## Screening of crystals of space group Cm for a given band gap

Task: find which of 9 crystals of space group Cm has a band gap of 0.664 eV, within 0.080 eV. The band gap is calculated for one candidate at a time with AM05 in VASP. Relaxation of the structures had been done separately with PBE.

Values of mean atomic mass, available for all candidates, are given in the following table.

| candidate | mean atomic mass (u) |
|---|---|
| GaIn3Sb4 | 113 |
| Ge2TeS | 76 |
| InGe2SbTe5 | 113 |
| GaIn3P4 | 67 |
| AlGa2As3 | 65 |
| Al2Ga3InN6 | 38 |
| AlIn5P6 | 66 |
| AlGa2N3 | 35 |
| In2SiGeO7 | 40 |

The choice of candidates follows a trend seen earlier for crystals of space group Cm. Where the mean atomic mass is higher, the band gap is mostly smaller. The first candidate is GaIn3Sb4. Its band gap comes out as 0.000 eV. Below target. The next candidate, Ge2TeS, has a lower mean atomic mass of 76 u and returns 0.645 eV. This crystal meets the target, and no further candidates need to be checked.